**A screen of crystals of two elements for a target product of resistivity and mean free path**

The target is a product of resistivity and mean free path of 7.92 ×10⁻¹⁶ Ω m², within 0.20 ×10⁻¹⁶ Ω m². The candidates are 9 crystals of two elements. One candidate at a time is calculated with PBE in VASP. The volume per atom of every candidate is known from earlier calculations. It is listed below.

| candidate | volume per atom (Å³) |
|---|---|
| YGa3 (Cu3Au type) | 19.6 |
| LuPd2 (I4/mmm) | 18.6 |
| LiIr (WC type) | 13.5 |
| Ag3Ge (Cu3Au type) | 17.9 |
| GaCu (P3m1) | 14.6 |
| LaZn (CsCl type) | 26.7 |
| FeNi3 (I4/mmm) | 11.1 |
| Co3Rh (R-3m) | 12.0 |
| MgPd3 (Cu3Au type) | 15.6 |

Earlier results for crystals of two elements show a trend. Those with a larger volume per atom mostly have a larger product of resistivity and mean free path. This guides the choice of candidate.

1. For Ag3Ge, the first candidate, the product of resistivity and mean free path is 9.75 ×10⁻¹⁶ Ω m².
2. The value is too high. The search moves to a smaller volume per atom. For LiIr, with 13.5 Å³, the result is 8.02 ×10⁻¹⁶ Ω m².

This is the crystal sought. The search stops after two runs.